# Dependence of the pressure of ZnS (zinc blende) on volume per atom

The volume per atom at which the pressure of ZnS (zinc blende) reaches 4.8 GPa, within 0.5 GPa, is determined from r2SCANh calculations performed with VASP. The accessible settings were limited to 18.543, 18.938, 19.332, 19.554, 20.516 and 20.911 Å³, and no intermediate values were considered.

At 19.554 Å³, a value of 0.1 GPa is obtained.

The value obtained so far was too low. Since a smaller volume means a higher pressure, the search was moved to 18.543 Å³, where 4.9 GPa was obtained. With this value, the target of 4.8 GPa is reached within the tolerance after two runs, and the search was stopped.